It is to be found which of 11 crystals of four elements reaches a density of 3.3 g/cm³ to within 0.1 g/cm³. For this, revPBE+D3 calculations in SIESTA are run on one candidate at a time. Known values of the mean atomic mass are available for every candidate, as listed here.

| candidate | structure | mean atomic mass (u) |
|---|---|---|
| Zn3Hg2Te4Se | Imm2 | 118.67 |
| Bi2Sb2Se3S3 | R3m | 99.46 |
| MgHg2Te2Se | P3m1 | 126.61 |
| ZnBe2CdSe4 | Cm | 63.96 |
| MgZn2Te2Se | P3m1 | 81.54 |
| Mg2CdHgI8 | Pm | 114.73 |
| Mg6ZnCdS8 | Cmmm | 36.26 |
| ZnCd2Hg2S5 | Imm2 | 85.17 |
| Mg3Cd4HgSe8 | Pm | 84.68 |
| Mg6Te2SeS3 | P31m | 48.02 |
| Zn6Te2SeS3 | P31m | 68.55 |

For crystals of four elements, it is known from earlier results that a higher mean atomic mass mostly goes with a higher density. Candidates are chosen with this in mind. A first calculation was made for Zn6Te2SeS3, giving 5.0 g/cm³. That is too high, so the next candidate should have a lower mean atomic mass: Mg6ZnCdS8, with a mean atomic mass of 36.26 u. It gives 3.3 g/cm³. Since this crystal meets the target, it is taken as the result of the search, which required two runs.